Which of 10 films that contain nickel has a work function of 4.017 eV, within 0.030 eV? We calculate the work function one candidate at a time with PBEsol in GPAW. We start from the mean nearest-neighbour distance of the candidates, which earlier calculations provide and the following table shows.

| candidate | crystal structure | film | mean nearest-neighbour distance (Å) |
|---|---|---|---|
| NiPdGe2(100) | Pmn2_1 | 7.0 Å | 2.37 |
| BaNiS2(001) | P4/nmm | 8.8 Å | 2.49 |
| Be3Ni(100) | I4/mmm | 6.3 Å | 2.17 |
| FeNi(11-20) | WC type | 7.4 Å | 2.42 |
| NiW2(001) | I4/mmm | 8.3 Å | 2.45 |
| TiNiSiGe(100) | Pmn2_1 | 3.8 Å | 2.38 |
| NiRuSiGe(001) | P2_1 | 9.4 Å | 2.35 |
| ZnAl4Ni(100) | I422 | 6.0 Å | 2.40 |
| AlNi3Ge2(001) | – | 9 Å, Al at the surface | 2.32 |
| NiCu(001) | P4/nmm | 7.0 Å | 2.45 |

To choose candidates, we use a trend from earlier results: among films that contain nickel, a larger mean nearest-neighbour distance mostly comes with a smaller work function.

1. The first candidate is ZnAl4Ni(100), and its work function comes out as 4.385 eV.
2. Too high, so we turn to a larger mean nearest-neighbour distance and pick BaNiS2(001) (2.49 Å). The result is 4.020 eV.

That matches the target 4.017 eV within the tolerance, and the search stops at this crystal after two runs.